Our question: among 12 crystals that contain tin, which one has a volume per atom of 22.443 Å³, to within 0.900 Å³? Each candidate is calculated separately with r2SCAN in VASP. Before starting, it helps to list what we already know: the mean atomic mass of every candidate.

```
candidate,structure,mean atomic mass (u)
MgSnP2C2,Pmm2,38.16
GeSn7,Cm,112.95
MgIn2SnAs4,I-42m,84.04
TiSn3Te3SeS4,Cm,82.83
Si2Sn,P-3m1,58.29
HfSiGeSnO8,I-4m2,43.83
CuAg2Sn,P2_1/m,99.50
HfSi2SnO8,I-4,40.11
Si3Ge4Sn,Pmm2,61.69
LiNi3Cu3Sn,Amm2,61.55
ZrHfSn2O6,Pmm2,60.31
SnTe2,Pa-3,124.64
```

When we look at earlier results for crystals that contain tin, a higher mean atomic mass tends to go with a larger volume per atom. That gives us a sensible way to choose.

Starting with MgSnP2C2, we get a volume per atom of 19.022 Å³. To bring the value up toward the target, we try HfSiGeSnO8, with a higher mean atomic mass of 43.83 u. The result is 11.128 Å³. This is a reminder that a rule of thumb can fail: HfSiGeSnO8 took us further from the target. The mean atomic mass is not the only factor, so we keep searching. We are below the target, so we go to TiSn3Te3SeS4, whose mean atomic mass of 82.83 u is higher. This gives 27.107 Å³. From a linear estimate through the last two points, the target lay near a mean atomic mass of 71.45 u. The nearest candidate left was Si3Ge4Sn, with 61.69 u. Its result was 22.925 Å³. This crystal matches the target closely enough, and the search is complete.